This search looks for a crystal with a band gap of 2.165 eV, within 0.200 eV, among 14 crystals that contain iodine. The band gap is calculated with PBE in CP2K 2026.2, one candidate at a time. The calculations start from structures that had already been relaxed with r2SCAN. The search uses the known mean atomic mass of each candidate, given below.

| candidate | structure | mean atomic mass (u) |
|---|---|---|
| CsI3 | Pnma | 128.40 |
| Li2ICl | P4/mmm | 44.06 |
| TlI | Cmcm | 165.64 |
| Cd4CI4 | I4/mmm | 107.69 |
| TaI4 | P4/mcc | 137.71 |
| SrTl2PbI6 | C2/m | 146.50 |
| CsCu2I3 | Cmcm | 106.78 |
| LiI | rock salt | 66.92 |
| Cs2PtI6 | Fm-3m | 135.81 |
| Li8I7Cl | Fm-3m | 61.20 |
| KI | Cmcm | 83.00 |
| InI | Cmcm | 120.86 |
| AuI | Cmcm | 161.94 |
| Li8ICl7 | Fm-3m | 26.91 |

Among crystals that contain iodine, a higher mean atomic mass mostly goes with a smaller band gap. The search uses this to choose the next candidate.

The search starts with Li2ICl. The result is 4.703 eV. Since the value is too high, the next crystal needs a higher mean atomic mass. CsCu2I3 has a mean atomic mass of 106.78 u. Its calculated value is 2.045 eV. The sought crystal has been found. No further candidates are checked.